# Finding the biaxial strain in the (001) plane at which PtP2 (Pa-3) reaches a given volume per atom

At what biaxial strain in the (001) plane does the volume per atom of PtP2 (Pa-3) reach 15.0 Å³, within 0.1 Å³? To be settled by PBEsol calculations in VASP 6.6.1. Possible settings for the runs: -1.5, 0, +1.5 and +3 % only.

Starting at 0 % gives 15.4 Å³.

The result is too high, and stretching a crystal usually gives it more volume. Moved to -1.5 % accordingly, which gives 15.0 Å³.

That meets the target of 15.0 Å³ within tolerance. No further runs needed.